# Which of the crystals that contain gallium has the wanted minimum direct gap

Find which of 9 crystals that contain gallium has a minimum direct gap within 0.10 eV of 3.07 eV. Each candidate is calculated in turn, using rev-vdW-DF2 in CP2K. Before these calculations, the structures were relaxed with PBE. For every candidate the mean atomic mass is known in advance:

```
candidate     structure  mean atomic mass (u)
Ga4P3N            P-4m2                  48.2
ScAlGaInO6           R3                  35.2
ScAl2GaN4            Pm                  28.1
Ga2InN3              R3                  49.4
ScGaN2           Pna2_1                  35.7
Ga5InN6              R3                  45.6
Sc4Ga3BN8            Pm                  32.0
Al3GaIn2P2N4         P1                  41.5
Al2GaN3              Cm                  27.6
```

We are guided by earlier results for crystals that contain gallium: where the mean atomic mass is higher, the minimum direct gap is mostly smaller. The calculation for Ga2InN3, taken first, gives 0.61 eV. Since the value falls short of the target, we choose a lower mean atomic mass: Sc4Ga3BN8 (32.0 u), which gives 2.25 eV. Below target, so the next candidate has a lower mean atomic mass. This is Al2GaN3, at 27.6 u, giving 3.11 eV. We have found the crystal matching 3.07 eV, after three runs.